We want to find, among 12 crystals that contain oxygen, one with a density of 2.8 g/cm³, give or take 0.1 g/cm³. Candidates are calculated one after another with PBEsol in VASP 6.6.1. The following table lists the candidates together with their mean atomic mass, known beforehand.

| candidate | mean atomic mass (u) |
|---|---|
| SrMgTi2O6 (P4mm) | 30.37 |
| KTaO3 (C2/m) | 53.61 |
| V2AlBiO8 (P-1) | 38.82 |
| K2TeO3 (P-3) | 42.30 |
| Al2GeO5 (Pnma) | 25.82 |
| SrCaO2 (Pnma) | 39.92 |
| Nd2HgSnO6 (P4/mmm) | 70.38 |
| LiH2BrO (Cmcm) | 20.97 |
| Mn3TeO6 (R-3) | 38.84 |
| KCaZrBiO6 (F-43m) | 47.54 |
| BAsO4 (I-4) | 24.95 |
| Li8Te3O (Pm-3m) | 37.86 |

The choice is guided by earlier results for crystals that contain oxygen, in which candidates with a higher mean atomic mass mostly have a higher density.

Starting with K2TeO3, the result is 3.5 g/cm³. Since the value is too high, a crystal with a lower mean atomic mass comes next. That is Li8Te3O, at 37.86 u, and it yields 3.5 g/cm³. Too high, then, so we look for a lower mean atomic mass and pick Al2GeO5 (25.82 u). The result is 3.9 g/cm³. The result for Al2GeO5 has moved away from the target, against the rule of thumb, so the mean atomic mass is clearly not all that counts. The search continues. Since the value is too high, a crystal with a lower mean atomic mass comes next. That is LiH2BrO, at 20.97 u, and it yields 2.8 g/cm³. This is the crystal in question, found after four runs.